We search 14 crystals that contain hafnium for one with a density of 5.44 g/cm³, within 0.30 g/cm³. Each candidate is calculated separately with PBE in VASP.

Each candidate's mean atomic mass is given here:

| candidate | structure | mean atomic mass (u) |
|---|---|---|
| HfCu | CsCl type | 121.0 |
| HfTiS4 | P-4m2 | 59.1 |
| Hf6Sn2B | P-62m | 146.6 |
| Zr4Hf3Sn | Pmm2 | 127.4 |
| Hf2WC3 | I4/mmm | 96.1 |
| Zr2Hf3N5 | C2/m | 78.8 |
| HfAlC2 | R-3m | 57.4 |
| ZrHfSi2O8 | C222 | 37.8 |
| HfNb2WSi4 | Pm | 82.6 |
| HfTiCN | P4/mmm | 63.1 |
| Ba3HfSn2O9 | P-3m1 | 64.8 |
| Zr4HfN5 | C2/m | 61.3 |
| MgHfO3 | I4/mcm | 50.2 |
| HfNbAlC | P-3m1 | 77.6 |

Among crystals that contain hafnium, mean atomic mass and density mostly rise together: a higher mean atomic mass tends to mean a higher density. This guides our choice.

For HfCu, the first candidate, the density is 11.85 g/cm³.

Too high. Next is MgHfO3, whose mean atomic mass is lower, at 50.2 u. The result is 6.72 g/cm³.

The value is above the target. We move to a lower mean atomic mass and try ZrHfSi2O8 (37.8 u), which gives 5.42 g/cm³.

The result meets the target of 5.44 g/cm³, so this is our crystal.